Using WC in ABINIT, we look for the pressure at which KF (rock salt) reaches a density of 2.94 g/cm³, allowing a deviation of 0.03 g/cm³. The calculations can only be run at the following settings: 0, 3, 6 and 9 GPa.

The first run, at 0 GPa, gives 2.55 g/cm³. Our current result is too low. We know from physics that pressure raises the density. This points to 6 GPa as the next setting, and the calculation gives 2.92 g/cm³. This agrees with the target within the tolerance, which concludes the search.